Objective: a Drude plasma energy of 9.09 eV ± 0.20 eV among 13 crystals that contain aluminium. Method: PBEsol in the unnamed code, one candidate per run. Table of Fermi velocities for all candidates, taken from earlier calculations:

\begin{tabular}{lr}
\hline
candidate & mean Fermi velocity (×10⁵ m/s) \\
\hline
HfAl3 (Cu3Au type) & 8.2 \\
TaAlNiIr (P4mm) & 4.9 \\
AlCuAg (half-Heusler) & 11.5 \\
AlCuRu2 (I-4m2) & 2.6 \\
AlCuIrRu (P3m1) & 3.8 \\
AlCu3 (Pmmm) & 10.1 \\
LaAlGa (P-6m2) & 4.1 \\
Al2CuAg (P4/mmm) & 8.8 \\
Al2PtRh (P4/mmm) & 5.9 \\
Al2Mo (P4/mmm) & 4.3 \\
BaAlSi (P-6m2) & 4.1 \\
Hf2AlN (R-3m) & 5.2 \\
TiAlCoCu (P4mm) & 3.0 \\
\hline
\end{tabular}

In earlier results for crystals that contain aluminium, Fermi velocities and Drude plasma energies mostly moved in the same direction: a higher Fermi velocity, a higher Drude plasma energy. This trend guides the selection here. Starting with LaAlGa, the calculated Drude plasma energy is 3.70 eV. Below target. The next candidate, AlCuAg, has a higher Fermi velocity of 11.5 ×10⁵ m/s and returns 9.20 eV. That matches the target of 9.09 eV, so this crystal is the one sought. The search is complete after two runs.